The aim is to find, among 13 crystals of space group R-3m, one with a longitudinal speed of sound of 3.5 km/s, to within 0.1 km/s. Candidates are calculated one after another with PET-OMat-S, using UPET 0.3.1.

For every candidate the mean atomic mass is known in advance. It is given in the table below.

| candidate | mean atomic mass (u) |
|---|---|
| Ru3Sn2 | 108.13 |
| MnMo3 | 85.70 |
| Zr2FeNi3 | 69.06 |
| Nb2Cu3Ag | 80.72 |
| Nb2W3Mo3 | 128.15 |
| Co3Rh | 69.93 |
| Ni3Ru | 69.29 |
| Pt4GeTe5 | 149.09 |
| Bi2TeSe | 156.13 |
| Zr3TaN4 | 63.83 |
| CuRhO2 | 49.61 |
| CuPTe2 | 87.43 |
| Ge4SnSe3S2 | 71.03 |

To choose among the candidates, we use what earlier results show for crystals of space group R-3m: a higher mean atomic mass mostly comes with a lower longitudinal speed of sound.

We start with CuPTe2. Its longitudinal speed of sound comes out as 4.0 km/s. The result is too high. We move to a crystal with a higher mean atomic mass, Ru3Sn2 (108.13 u), which gives 4.3 km/s. Against expectation, the result for Ru3Sn2 is further off. So more than the mean atomic mass matters, and we keep searching. Since the value lies above the target, we take Nb2W3Mo3, whose mean atomic mass is higher at 128.15 u. Its result is 5.4 km/s. The calculation for Nb2W3Mo3 moved away from the target. The mean atomic mass does not decide everything, and the search continues from here. Since the value lies above the target, we take Bi2TeSe, whose mean atomic mass is higher at 156.13 u. Its result is 2.8 km/s. Through the last two results a straight line suggests a mean atomic mass near 148.60 u. Pt4GeTe5, at 149.09 u, is the nearest of the remaining candidates and gives 3.5 km/s. This crystal is the one that was looked for, so the search stops here.